The question addressed here is which pressure gives HfTiO4 (Pmmn) a lattice parameter c of 10.414 Å, to within 0.020 Å. Runs are carried out with SevenNet-0 in SevenNet. Calculations can be run only at the following settings: 0, 2, 4 and 8 GPa.

At 0 GPa, the starting point, the result is 10.463 Å.

The value so far is too high. Since pressure usually shortens the lattice parameters, the next setting lies on the side this indicates, and 4 GPa gives 10.268 Å.

With the results at 0 GPa and 4 GPa on either side of the target, 2 GPa is chosen as a point in between, giving 10.358 Å.

The target of 10.414 Å falls between the results for 0 GPa and 2 GPa, two neighbouring settings, and outside the tolerance of both. The search therefore closes with no setting found. The nearest result is 10.463 Å, from 0 GPa, and a straight-line estimate places the target at about 0.9 GPa.